## Screening crystals that contain vanadium for a given longitudinal speed of sound

The search covers 10 crystals that contain vanadium, with the goal of a longitudinal speed of sound of 7.85 km/s to within 0.07 km/s. Candidates are calculated one by one with MACE-MPA-0 as implemented in MACE. The table lists each candidate together with its mean atomic mass, which is already known.

\begin{tabular}{lrr}
\hline
candidate & structure & mean atomic mass (u) \\
\hline
NbVN2 & Imm2 & 42.97 \\
Hf6NbVN8 & P2/m & 82.93 \\
VMoP2 & Imm2 & 52.21 \\
ZrHf2VN4 & Pmm2 & 69.40 \\
VW2Si6 & Immm & 65.24 \\
VIn3O6 & R3 & 49.14 \\
Hf2VMoO8 & Cmm2 & 52.66 \\
TaVWC3 & Imm2 & 75.29 \\
Ta3V2N5 & Amm2 & 71.48 \\
V2O3 & R-3c & 29.98 \\
\hline
\end{tabular}

Earlier results for crystals that contain vanadium show that those with a higher mean atomic mass mostly have a lower longitudinal speed of sound. This guides the choice of candidates. For the first candidate, Hf6NbVN8, the calculated longitudinal speed of sound is 5.87 km/s. The result lies below the target, so the search turns to NbVN2, whose mean atomic mass of 42.97 u is lower. Its calculated value is 8.30 km/s. The last two results, joined by a straight line, indicate a mean atomic mass of about 50.37 u. The next candidate is therefore VIn3O6, whose mean atomic mass of 49.14 u is closest, and the calculation gives 6.07 km/s. The interval from 42.97 u to 49.14 u is where, according to the results and the guiding rule, the mean atomic mass of the wanted crystal should lie. None of the candidates not yet computed falls inside it, and the search therefore ended without a result. Its closest approach was NbVN2, at 8.30 km/s.